Tuning the minimum direct gap of Mg2ZnCdS4 (I-42m) by biaxial strain in the (001) plane

For Mg2ZnCdS4 (I-42m), we seek the biaxial strain in the (001) plane at which the minimum direct gap equals 2.00 eV within 0.01 eV, using PBEsol calculations in GPAW 26.7.0. These calculations start from structures that had already been relaxed with PBE. For reference, the available settings are -2.4, -1.2, 0, +1.2 and +2.4 %, and no others.

We begin at -1.2 %, which gives 2.14 eV. That lies too high. To see how the value responds, a second run follows at -2.4 %, giving 2.15 eV. The value moved away from the target. We therefore turn to 0 %, on the other side, which gives 2.13 eV. That was a step in the right direction, though too short. At +1.2 %, further along, the result is 2.09 eV. The target is still ahead in the same direction. A run at +2.4 % gives 2.00 eV. That is close enough to the target of 2.00 eV, and the search stops here.